**Which of the crystals that contain carbon had the wanted Debye temperature**

Which of 9 crystals that contain carbon had a Debye temperature of 314.7 K, within 20.0 K? The Debye temperature was calculated for one candidate at a time with CHGNet 0.3.0 in the chgnet package. Each candidate's mean atomic mass was already available and is listed below.

\begin{tabular}{lrr}
\hline
candidate & structure & mean atomic mass (u) \\
\hline
CO2 & P4\_12\_12 & 14.67 \\
Hf4CN3 & Pm-3m & 96.00 \\
SrCoCO2 & P4/mmm & 38.11 \\
TiC & rock salt & 29.94 \\
MnCO3 & R-3c & 22.99 \\
SrFeCO2 & P4/mmm & 37.49 \\
CdCO3 & R-3c & 34.48 \\
CaCoCO2 & P4/mmm & 28.60 \\
GeSiC2 & P-4m2 & 31.18 \\
\hline
\end{tabular}

This rule held for crystals that contain carbon in earlier results: those with a higher mean atomic mass mostly had a lower Debye temperature. It shaped the order of the search.

First came SrCoCO2, and its Debye temperature turned out to be 466.9 K. That was too high, so the next candidate had a higher mean atomic mass: Hf4CN3, with 96.00 u. It gave 325.6 K. The match was close enough to 314.7 K, and the search among the crystals ended with this one.